# Screening crystals of space group Pnma that contain sulfur for a target formation energy

In this protocol the formation energy of 13 crystals of space group Pnma that contain sulfur is calculated one crystal after the other with PBE+D3(BJ) in GPAW 26.7.0 until one of them reaches -0.22 eV/atom within 0.02 eV/atom. The candidates are listed below together with their mean atomic mass, which is known beforehand.

| candidate | mean atomic mass (u) |
|---|---|
| CuPS2 | 40 |
| As2S3 | 49 |
| P2S3 | 32 |
| Sb2S3 | 68 |
| BiSbS3 | 85 |
| BiSBr | 107 |
| SbSI | 94 |
| CuBiS2 | 84 |
| AsSI | 78 |
| BiSCl | 92 |
| YCuS2 | 54 |
| SbSBr | 78 |
| CuSbS2 | 62 |

Among crystals of space group Pnma that contain sulfur, a higher mean atomic mass has in earlier results mostly gone together with a lower formation energy. The search uses this to decide which candidate to try.

1. The search starts with BiSCl, whose formation energy is calculated to be -0.80 eV/atom.
2. This is too low, so the next candidate should have a lower mean atomic mass. We choose As2S3, whose mean atomic mass is 49 u, and obtain -0.22 eV/atom.

With this value inside the tolerance, the crystal sought has been found, and the search ends after two runs.